To find the strain along [010] under uniaxial stress that gives TiSi2O6 (C2) a volume per atom of 14.817 Å³ (within 0.020 Å³), I ran a series of r2SCAN calculations in VASP. Only the following settings can be run: 0, +1.2, +2.4 and +3.6 %.

The first run, at 0 %, gives 14.329 Å³. The value so far is too low. Since stretching a crystal usually gives it more volume, the next setting to try is +2.4 %, which gives 14.681 Å³. The linear estimate from the last two runs is about +3.3 %. The nearest setting I can use is +3.6 %, and it gives 14.820 Å³. That counts as a match for the target, and the search is finished after three runs.